# Finding the biaxial strain in the (001) plane that gives AlGa4Sb2As3 (Cm) a chosen mean nearest-neighbour distance

This section searches for the biaxial strain in the (001) plane that gives AlGa4Sb2As3 (Cm) a mean nearest-neighbour distance of 2.5130 Å, within 0.0010 Å, using SevenNet-l3i5 in SevenNet 0.13.0. The workflow can run calculations only at -1.6, -0.8, 0, +0.8 and +1.6 %.

At 0 %, the first calculation gives 2.5279 Å. So far the result is too high, and stretching a crystal usually moves its atoms apart. The search therefore moves to −1.6 %, on the side that corrects this, and obtains 2.5135 Å. Since this is close enough to 2.5130 Å, within the tolerance, no further runs are needed. The search took two runs in total.